This search looked for a crystal among 9 crystals of space group P-42m whose minimum optical phonon frequency was 155 cm⁻¹ to within 4 cm⁻¹. Each candidate was calculated separately with LDA in CP2K. Values of mean nearest-neighbour distance for each candidate, taken from earlier calculations, were as follows.

```
candidate	mean nearest-neighbour distance (Å)
Si5GeSn2	2.4163
Al4Bi2SbAs	2.5672
Ga4SbAsP2	2.4085
AlGaB2As4	2.1934
AlGaB2N4	1.6859
In4SbAsP2	2.5928
Al4SbAsP2	2.4188
Ga2InSbN4	2.0322
Tl5CuSe8	2.5608
```

Earlier results for crystals of space group P-42m showed that those with a larger mean nearest-neighbour distance mostly had a lower minimum optical phonon frequency. This guided the choice of candidates. For the first candidate, Si5GeSn2, the calculated minimum optical phonon frequency was 74 cm⁻¹. The result was below the target, so the next candidate had a smaller mean nearest-neighbour distance. This was Ga2InSbN4 (2.0322 Å), which gave 88 cm⁻¹. Since the last result fell short of the target, AlGaB2N4 was tried next, as its mean nearest-neighbour distance of 1.6859 Å was smaller. It gave 278 cm⁻¹. The search ended without a match. Based on the results so far and the rule that guided the search, the wanted crystal was expected to have a mean nearest-neighbour distance between 1.6859 Å and 2.0322 Å, but none of the untried candidates fell in that range. The closest result was that of Ga2InSbN4, at 88 cm⁻¹.